Target: a mean nearest-neighbour distance of 1.90 Å (within 0.01 Å) for Mg2SiSnO6 (R3). The biaxial strain in the (0001) plane is varied and each setting is calculated with PBEsol+D3(BJ) in the unnamed plane-wave code. Calculations are available only at -1.5, 0, +1.5 and +3 %.

The first run, at -1.5 %, gives 1.86 Å. The current result is too low, and stretching a crystal usually moves its atoms apart. The search therefore moves to +1.5 %. This gives 1.88 Å. The change was in the right direction but too small. A run further on, at +3 %, gives 1.90 Å. This is within the tolerance of the target, and the search ends after three runs.